At which biaxial strain in the (0001) plane does Zn2NCl (P3m1) have a density of 4.47 g/cm³, within 0.01 g/cm³? This is determined with PBE+D3(BJ) calculations in GPAW. Runs are possible only at -1, 0, +1 and +2 %.

The search begins at −1 %, with a result of 4.60 g/cm³. The current value is too high, and stretching a crystal usually lowers its density. The search therefore moves to +1 %. The result there is 4.47 g/cm³. This is close enough to 4.47 g/cm³. The search is complete.